The question here is at which biaxial strain in the (110) plane the volume per atom of Li2O (antifluorite) reaches 8.61 Å³, within 0.02 Å³, and we answer it with rigid-ion Morse calculations in LAMMPS. The settings open to us are 0, +1.2, +2.4 and +3.6 %, and no runs are possible in between.

Starting from +1.2 %, the result is 8.35 Å³. Our current value is too low. Physics points the way here: stretching a crystal usually gives it more volume. Following that, we moved to +2.4 % and obtained 8.48 Å³. A linear estimate based on the last two runs suggests about +3.6 %, so the next run is at +3.6 %, which comes out at 8.61 Å³. This lies within the tolerance of the target, so the search ends here, after three runs.

Taken together, the calculations above make up the following sequence of runs.

| strain (%) | volume per atom (Å³) |
|---|---|
| 1.2 | 8.35 |
| 2.4 | 8.48 |
| 3.6 | 8.61 |